Setting the pressure for a target volume per atom in Nb (bcc)

The task is to find the pressure at which Nb (bcc) has a volume per atom of 17.51 Å³, within 0.06 Å³. Calculations with r2SCAN, run in VASP 6.6.1, provide the answer. The available runs cover 0, 5, 10 and 15 GPa and nothing in between.

We start at 0 GPa and obtain 17.99 Å³.

It is known that pressure lowers the volume per atom. With the current value too high, the search moves to 5 GPa and obtains 17.52 Å³. The value meets the target of 17.51 Å³ within the tolerance. The search is complete after two runs.